This record addresses the following question: at which biaxial strain in its plane does the work function of CrAsS4 (single layer) reach 5.76 eV, within 0.01 eV? The answer is determined by calculations with PBEsol in GPAW. The search is restricted to the computed settings, namely 0, +0.75, +1.5 and +2.25 %.

Starting at 0 %, the value obtained is 5.71 eV. A value that is too low at the outermost setting leaves only one direction open. This was the outcome of the first run, and the search continued with +1.5 %, which gave 5.81 eV. From the last two points, a linear estimate puts the target at roughly +0.75 %. The nearest setting is +0.75 %, where the result is 5.76 eV. This is within the tolerance, and the search ends here.

The following table gives all runs described above, in the order in which they were made.

```
strain (%)  work function (eV)
0                         5.71
1.5                       5.81
0.75                      5.76
```